At which pressure does the minimum direct gap of Ca2TaBiO6 (I4/m) reach 2.285 eV, within 0.008 eV? Calculations with LDA in the unnamed plane-wave code answer this. No setting other than 0, 2, 4 and 8 GPa can be run.

First result: 2.267 eV, at 4 GPa.

That is too low, and one run does not show which way to go, so a second run follows at 2 GPa. It gives 2.305 eV.

Neither 2 GPa nor 4 GPa, which are neighbours among the available settings, gives a result within tolerance, although 2.285 eV lies between the two. The nearest result is 2.267 eV, from 4 GPa. Interpolating linearly gives about 3.1 GPa.